## Which of the crystals that contain cadmium has the wanted bulk modulus

The goal is to find which of 13 crystals that contain cadmium has a bulk modulus of 122 GPa, within 3 GPa. The bulk modulus is calculated with MACE-MPA-0+D3(BJ) in MACE, one candidate at a time. Earlier calculations give the formation energy for every candidate. We collect them in the following table.

```
candidate     structure  formation energy (eV/atom)
Ga4CdSb4S           R3m                      -0.212
Sc2CdO4          spinel                      -3.038
Cd4HgSe5         P6_3mc                      -0.502
Mg2Zn3Cd3O8          Pm                      -1.704
Zn2Cd2Te3Se         R3m                      -0.380
Cd3Te3O10          P2_1                      -1.273
Mg3Zn4CdO8           Pm                      -1.985
Zn2CdHgSe2S2         Pm                      -0.561
Cd3H4O5           P-3m1                      -1.206
CdHg4Te4S          Imm2                      -0.177
Cd4TeSe2S            Cm                      -0.528
Zn5CdSe2S4         P3m1                      -0.760
GaInCdSe4           I-4                      -0.606
```

We use a trend to guide the search. For crystals that contain cadmium, earlier results link a higher formation energy to a lower bulk modulus in most cases.

The first candidate is Zn2Cd2Te3Se. Its bulk modulus comes out as 45 GPa. Since the value is too low, the search moves to a lower formation energy. The next candidate is Mg3Zn4CdO8, with -1.985 eV/atom. It gives 124 GPa. The target of 122 GPa is met within the tolerance. The search over crystals took two runs.